We search 12 sheets that contain sulfur for an electron affinity of 6.49 eV within 0.08 eV. The electron affinity of each candidate is calculated separately with LDA in GPAW. The structures were not relaxed with the method used here but with PBEsol. Earlier calculations provide the band gap for every candidate. The following table collects these values.

| candidate | band gap (eV) |
|---|---|
| GeSnSe2S2 | 0.40 |
| MoSeS | 1.59 |
| ZrHfSn2S8 | 0.17 |
| As2S3 | 2.02 |
| SiSnSe2S2 | 0.48 |
| Zr2SeS3 | 0.63 |
| Sr3SO6 | 2.53 |
| SrBiS2F | 0.71 |
| In2TeS | 1.53 |
| SnPHS3 | 2.02 |
| ZrSeS | 0.45 |
| Hf2SeS3 | 0.68 |

Earlier results are available for sheets that contain sulfur. They show that the electron affinity mostly falls as the band gap rises, so a larger band gap points to a smaller electron affinity. This guides the selection. Candidate 1 is SnPHS3. Its electron affinity is 3.93 eV. The result is below the target. A smaller band gap is chosen next: GeSnSe2S2, with 0.40 eV, which gives 5.67 eV. The value lies below the target. The next choice is ZrHfSn2S8, with a smaller band gap of 0.17 eV. It gives 6.52 eV. This value is within the tolerance. The search ends with this crystal, after three runs.